## Search over biaxial strain in the (0001) plane for a target in-plane stress in ThGa2 (P6/mmm)

Goal: find the biaxial strain in the (0001) plane at which the in-plane stress of ThGa2 (P6/mmm) reaches -1.4 GPa, within 0.3 GPa. We run LDA calculations in VASP. We can run the calculations only at -1.5, -0.75, +0.75 and +1.5 %.

First run at -1.5 %: -3.1 GPa.

So far the value is too low, and more stretching needs more tensile stress. This points to -0.75 % as the next setting. It gives -1.5 GPa.

This is within the tolerance, so the search stops here.